The question for FeNiPdPt (Pmmm) is at which biaxial strain in the (001) plane its density reaches 12.94 g/cm³, within 0.02 g/cm³. I am answering it with PBE calculations in VASP 6.6.1. I can only run calculations at the following settings: -3.6, -2.4, -1.2 and 0 %.

I started at 0 %, which gives 12.65 g/cm³.

The value so far was too low. Since stretching a crystal usually lowers its density, I moved to -1.2 %, on the side this points to, and obtained 12.79 g/cm³.

Fitting a line to the last two runs puts the target at about -2.5 %, so I went to -2.4 % as the nearest setting. It gives 12.94 g/cm³.

With 12.94 g/cm³ at -2.4 %, the target of 12.94 g/cm³ is met. In all I made three runs.